Search among crystals of three elements for a target bulk modulus

The aim was to find which of 15 crystals of three elements had a bulk modulus of 210.09 GPa, within 9.00 GPa. The bulk modulus was calculated with PBE in the unnamed plane-wave code for one candidate at a time. The following table records the volume per atom of the candidates, taken from calculations made earlier.

| candidate | volume per atom (Å³) |
|---|---|
| AuPS4 (I-4) | 24.0 |
| Zr2NbO6 (Immm) | 10.9 |
| Y2CoSn8 (P4/mmm) | 24.7 |
| GeSnF4 (C222_1) | 19.3 |
| Mg2ZnAg (Heusler) | 18.3 |
| InCu2Ag (P4/mmm) | 15.9 |
| ZnCd3O4 (Pm-3m) | 12.8 |
| Si2GeN4 (P2_1/m) | 11.3 |
| K2WCl6 (Fm-3m) | 27.8 |
| LaInPd (P-62m) | 24.6 |
| TiNbN2 (Fd-3m) | 10.2 |
| Zr2Sn3O10 (Cmmm) | 12.8 |
| Ga2CdSe4 (I-4) | 27.0 |
| SrHfO3 (P4/mbm) | 14.0 |
| ZnNiSe2 (R-3m) | 17.4 |

The choice of candidates was guided by earlier results for crystals of three elements, in which the bulk modulus was mostly lower where the volume per atom was larger.

For Y2CoSn8, the first candidate, the calculated bulk modulus was 62.54 GPa.

To raise the result, a candidate with a smaller volume per atom was selected, namely SrHfO3 (14.0 Å³). It gave 149.65 GPa.

The value lay below the target, so the search moved to a smaller volume per atom. For Zr2NbO6, with 10.9 Å³, the calculation gave 243.89 GPa.

A straight line through the last two results put the target at a volume per atom of about 12.0 Å³. Of the candidates left, Si2GeN4 came nearest, at 11.3 Å³, and it gave 213.05 GPa.

This result identified the crystal that had been sought, after four runs.